Finding a crystal with a set formation energy among crystals that contain zirconium

We searched 15 crystals that contain zirconium for a formation energy of -0.541 eV/atom within 0.100 eV/atom, running PBEsol in VASP on one candidate at a time.

The table below lists the mean nearest-neighbour distance of each candidate from earlier calculations.

```
candidate   structure  mean nearest-neighbour distance (Å)
ZrNbO4           Pmmm                                 2.05
Zr3TiN4          Imma                                 2.20
ZrCoNi2Si4         Pm                                 2.32
ZrTaCo4Si4       C2/m                                 2.32
ZrHfO4         I4_1md                                 2.08
Zr3SnO8           R-3                                 2.08
ZrGa3          I4/mmm                                 2.78
SrZrSb2          R-3m                                 3.01
Sr2ZrHfO6        Pmna                                 2.16
ZrMoSi           Pnma                                 2.58
ZrIr2MoSi2     Pmc2_1                                 2.47
LuZr2B6          R-3m                                 2.07
MgZr4GeC2       P-6m2                                 2.48
Zr2HfGeO8         I-4                                 1.94
Zr3Ta2           P3m1                                 3.00
```

Earlier results for crystals that contain zirconium showed that those with a larger mean nearest-neighbour distance mostly had a higher formation energy, and this guided the choice.

The search began with ZrTaCo4Si4, at -0.734 eV/atom.

Since the result was too low, we chose ZrIr2MoSi2, with a larger mean nearest-neighbour distance of 2.47 Å. It gave -0.892 eV/atom.

Contrary to the rule of thumb, ZrIr2MoSi2 took the result further from the target. The mean nearest-neighbour distance alone did not decide the outcome, and we continued. To bring the value up, we picked MgZr4GeC2, with a larger mean nearest-neighbour distance of 2.48 Å, and obtained -0.703 eV/atom.

The value fell short of the target, so we moved to a larger mean nearest-neighbour distance and took ZrMoSi (2.58 Å), which gave -0.777 eV/atom.

The step to ZrMoSi led away from the target, against expectation, so the mean nearest-neighbour distance did not tell the whole story. The search continued. Since the result was too low, we chose ZrGa3, with a larger mean nearest-neighbour distance of 2.78 Å. It gave -0.553 eV/atom.

This crystal was the one sought, which ended the search.